Screening crystals that contain indium for their band gap

This section describes a search among 16 crystals that contain indium for a band gap of 0.440 eV, allowing 0.030 eV. Candidates are calculated one at a time with PW91 in FLEUR. The crystal structures used here had been relaxed beforehand with PBEsol. The known values of the mean atomic mass for all candidates are collected in the table below.

```json
[
  {"candidate": "LaMn4In8", "structure": "I4/mmm", "mean atomic mass (u)": 98.2},
  {"candidate": "Sc3InB", "structure": "Pm-3m", "mean atomic mass (u)": 52.1},
  {"candidate": "Na2In3AgS6", "structure": "C2/m", "mean atomic mass (u)": 57.6},
  {"candidate": "YSc4InN6", "structure": "C2/m", "mean atomic mass (u)": 39.0},
  {"candidate": "InAlSb2", "structure": "P3m1", "mean atomic mass (u)": 96.3},
  {"candidate": "GaIn3Sb2AsP", "structure": "Pmm2", "mean atomic mass (u)": 95.4},
  {"candidate": "AlIn2Sb3", "structure": "I-4m2", "mean atomic mass (u)": 103.7},
  {"candidate": "Ga2InBi3", "structure": "P3m1", "mean atomic mass (u)": 146.9},
  {"candidate": "Zn4InAs3", "structure": "P4/mmm", "mean atomic mass (u)": 75.1},
  {"candidate": "ScIn3O6", "structure": "R32", "mean atomic mass (u)": 48.5},
  {"candidate": "Al2InSbP2", "structure": "P3m1", "mean atomic mass (u)": 58.7},
  {"candidate": "In3CoAu2", "structure": "P3m1", "mean atomic mass (u)": 132.9},
  {"candidate": "GaInN2", "structure": "P3m1", "mean atomic mass (u)": 53.1},
  {"candidate": "InAu3Sn4", "structure": "P-3m1", "mean atomic mass (u)": 147.6},
  {"candidate": "AlInCu2O4", "structure": "P-3m1", "mean atomic mass (u)": 41.6},
  {"candidate": "Al3InSb2As2", "structure": "Pmm2", "mean atomic mass (u)": 73.6}
]
```

For crystals that contain indium, earlier results indicate that the band gap is mostly smaller where the mean atomic mass is higher. The choice of candidates follows this trend.

1. Our first calculation is for Al2InSbP2, and the result is 0.532 eV.
2. To bring the value down, the next candidate is Al3InSb2As2, with a higher mean atomic mass, namely 73.6 u. Its result is 0.428 eV.

With this value inside the tolerance, the search is complete after two runs, and this crystal is the one sought.